The target is a band gap of 1.9 eV, within 0.1 eV, among 12 crystals that contain indium. Each candidate is calculated separately with r2SCAN in VASP. Relaxation of the structures was done separately, with PBE. The candidates and their known mean atomic mass are as follows:

| candidate | mean atomic mass (u) |
|---|---|
| MnAlInCo (Imma) | 64 |
| Al3Ga4InO12 (R3) | 33 |
| In2O3 (C2/m) | 56 |
| In2AsP (R3m) | 84 |
| InAlN2 (P4/nmm) | 42 |
| Ga3InGe2S8 (C222) | 52 |
| Al3InN4 (P-6m2) | 31 |
| TaInO4 (Cmcm) | 60 |
| InAgIN (I2_12_12_1) | 91 |
| LuInSi2O7 (C2) | 42 |
| Sc2AlInN4 (P3m1) | 36 |
| TiIn3O6 (R3) | 49 |

For crystals that contain indium, earlier results link a higher mean atomic mass to lower values of band gap in most cases, which guides the choice of candidate.

The first candidate is In2AsP, with a band gap of 0.3 eV. The value is too low, so MnAlInCo is tried next for its lower mean atomic mass of 64 u. It gives 0.0 eV. Moving to MnAlInCo took the result away from the target, so the mean atomic mass is only a rough guide. The search goes on. As the value falls short of the target, the next candidate is chosen with a lower mean atomic mass. This is InAlN2 (42 u), which yields 1.9 eV. Being close enough to 1.9 eV, this crystal ends the search.